The target was a mean nearest-neighbour distance of 2.6624 Å for Rh (fcc), within 0.0030 Å, reached by varying the pressure. The calculations used GFN1-xTB in tblite. Runs were possible only at 0, 5, 10 and 15 GPa.

The search started at 0 GPa, which gave 2.7196 Å.
The last value came out too high. As pressure usually brings the atoms closer together, the appropriate side was clear, and 10 GPa produced 2.6787 Å.
A straight line through the last two runs reached the target at about 14.0 GPa. The nearest available setting, 15 GPa, gave 2.6616 Å.
This was close enough to 2.6624 Å to end the search. In total it took three runs.

The runs were carried out in the following order.

\begin{tabular}{lr}
\hline
pressure (GPa) & mean nearest-neighbour distance (Å) \\
\hline
0 & 2.7196 \\
10 & 2.6787 \\
15 & 2.6616 \\
\hline
\end{tabular}